At which biaxial strain in the (0001) plane does the mean nearest-neighbour distance of C (P6_3/mmc) reach 1.419 Å, to within 0.001 Å? Calculations with LDA in CP2K 2026.2 answer this. No setting other than -1, -0.5, 0, +0.5 and +1 % can be run.

The search begins at 0 %, which gives 1.412 Å. The value so far is too low. Since stretching a crystal usually moves its atoms apart, the next setting is +1 %, on the side this points to. It gives 1.426 Å. A straight line through the two latest points meets the target at roughly +0.50 %. Next is +0.5 %, the nearest available, giving 1.419 Å. That is within the tolerance, so the search ends here.